Which of 9 films that contain sulfur has an ionisation energy of 5.6 eV, within 0.1 eV? The ionisation energy is calculated with TPSS in VASP, one candidate at a time. The structures come from an earlier relaxation with PBEsol.

Earlier calculations give the band gap for each candidate, as listed below.

| candidate | crystal structure | film | band gap (eV) |
|---|---|---|---|
| BaSn2PbS4(010) | – | 12 Å, Pb at the surface | 1.9 |
| Ge2TeS(010) | Cm | 8.0 Å | 0.8 |
| Zr2SO3(100) | – | 10 Å, S at the surface | 1.5 |
| PbS(001) | rock salt | 8.9 Å | 1.0 |
| BeCdSeS(11-20) | R3m | 3.9 Å | 3.1 |
| BiS2(001) | C2/m | 13.2 Å | 1.2 |
| CdHg2S3(11-20) | P3m1 | 8.3 Å | 1.1 |
| ZnCd2SeS2(100) | I-4m2 | 4.1 Å | 2.2 |
| Ti2SO3(001) | – | 9 Å, S at the surface | 2.1 |

For films that contain sulfur, earlier results show that the ionisation energy is mostly higher where the band gap is larger. This helps in choosing which candidate to try.

The first candidate is BeCdSeS(11-20). Its ionisation energy comes out as 6.3 eV. Since the value is too high, ZnCd2SeS2(100) is chosen next for its smaller band gap, 2.2 eV. It gives 5.6 eV. That settles it: this is the crystal that was looked for.